Which of the crystals that contain tungsten has the wanted band gap

Among 14 crystals that contain tungsten, I look for one with a band gap of 1.40 eV, within 0.02 eV, calculating one candidate at a time with HSE06@PBE in GPAW. The geometries are those relaxed with r2SCAN+D3(BJ), a separate step with another method. Here is the known mean atomic mass of every candidate.

```
candidate          mean atomic mass (u)
WMoTe4 (Cm)                         132
WMoSe4 (P-6m2)                       99
W4Se7S (Cm)                         110
W3MoTe2Se6 (Pmm2)                   115
WMoTe2Se2 (P-6m2)                   115
W5Se4S6 (Cm)                         95
W2SnSe2S4 (Cm)                       86
WMoS6 (P4cc)                         59
WS2 (P6_3/mmc)                       83
W3MoTe2Se6 (Pm)                     115
WS3 (P4/ncc)                         70
WMoSe3S (Pm)                         91
WMo2Se6 (Cm)                         94
WTeS (P6_3mc)                       114
```

Among crystals that contain tungsten, a higher mean atomic mass mostly goes with a smaller band gap, according to earlier results. That guides which candidate I try. My first calculation is for WMoTe4 and gives 1.23 eV. The result falls short, so a crystal with a lower mean atomic mass comes next. For WMoTe2Se2 (115 u) I get 0.98 eV. Against the rule of thumb, WMoTe2Se2 takes me further from the target. Clearly more than the mean atomic mass matters. Since the result lies below the target, I pick WS3, whose mean atomic mass is lower at 70 u. It gives 1.40 eV. This meets the target 1.40 eV within the tolerance, and the search ends with this crystal.